Using rVV10 in the unnamed code, we calculate the density of states near the Fermi level of 11 sheets that contain tin one by one until one reaches 0.38 states/eV per atom within 0.01 states/eV per atom.

For each candidate, the mean nearest-neighbour distance from earlier calculations is listed below.

| candidate | form | mean nearest-neighbour distance (Å) |
|---|---|---|
| Sn2TeSeS2 | 2 layers | 2.714 |
| ZrTaSn2Se8 | single layer | 2.690 |
| VSnS4 | 2 layers | 2.413 |
| TiSnSe4 | single layer | 2.632 |
| MgTiSnTe4 | 2 layers | 2.876 |
| TaSnTe4 | 2 layers | 2.850 |
| SiSnTe | 2 layers | 2.961 |
| In2SnTe2Se2 | single layer | 2.903 |
| Si6GeSn2PbC6 | single layer | 2.026 |
| VPtSnS6 | 2 layers | 2.428 |
| SnPbTeSe2 | 2 layers | 2.896 |

For sheets that contain tin, earlier results link a larger mean nearest-neighbour distance mostly to a higher density of states near the Fermi level. The next candidate is chosen accordingly.

Si6GeSn2PbC6 comes first and gives 0.16 states/eV per atom. The result is below the target, so the next candidate has a larger mean nearest-neighbour distance. TiSnSe4, at 2.632 Å, gives 0.24 states/eV per atom. Since the value is too low, we pick SiSnTe, whose mean nearest-neighbour distance is larger at 2.961 Å. The result is 0.48 states/eV per atom. A straight line through the last two results meets the target at a mean nearest-neighbour distance of about 2.824 Å, so we calculate TaSnTe4, the nearest remaining at 2.850 Å, and get 0.38 states/eV per atom. This crystal fits the target within tolerance, so the search stops here.